Biaxial strain in the (0001) plane as a control parameter for the density of In3SbAsN (P3m1)

The density of In3SbAsN (P3m1) was calculated with the unnamed code at the PBEsol level for several values of the biaxial strain in the (0001) plane, until a value of 6.114 g/cm³ was reached within 0.010 g/cm³. Only the settings -0.8, 0, +0.8 and +1.6 % could be sampled in the calculations.

The first calculation, performed at +1.6 %, yielded 5.927 g/cm³. The value obtained so far was too low. Since stretching a crystal usually lowers its density, the search moved to +0.8 %, which gave 5.989 g/cm³. Linear estimation from the last two runs gives approximately −0.81 %. The calculation was therefore performed at −0.8 %, the nearest setting available, and gave 6.119 g/cm³. This result agrees with the target within the tolerance, so that no further runs were required.